Candidates from a set of 12 crystals of two elements are calculated in turn, with PBE+D3(BJ) in SIESTA 5.4.2, until one has a longitudinal speed of sound within 0.30 km/s of 3.11 km/s.

Earlier calculations give the volume per atom for every candidate. The values are as follows.

```
candidate    structure  volume per atom (Å³)
KBr          rock salt                  34.9
MgSe          wurtzite                  26.4
LiBr       zinc blende                  24.5
AlAs       zinc blende                  23.2
AlP        zinc blende                  20.5
ZnSe          wurtzite                  23.3
CdSe          wurtzite                  29.2
MgO          rock salt                   9.5
AlN        zinc blende                  10.5
LiBr         rock salt                  19.8
GaP        zinc blende                  20.5
AlSb       zinc blende                  29.5
```

In earlier results for crystals of two elements, the volume per atom and the longitudinal speed of sound mostly move in opposite directions: a larger volume per atom comes with a lower longitudinal speed of sound. The search uses this.

AlSb is calculated first and gives a longitudinal speed of sound of 4.79 km/s.

Since the value is too high, the search moves to a larger volume per atom. KBr, with 34.9 Å³, gives 3.25 km/s.

This is the crystal sought. The search ends after two runs.